I search for the isotropic strain at which the band gap of AlSb (zinc blende) comes to 1.45 eV, accepting a deviation of 0.01 eV. Each run is an r2SCAN calculation in the unnamed code. Only the following settings can be computed: -1.67, -1.22, 0 and +1.55 %.

At 0 % I obtain 1.51 eV.

Since the result is too high and a single run shows no direction, I add a run at -1.22 %. It yields 1.45 eV. I am now within the tolerance of the target and stop after two runs.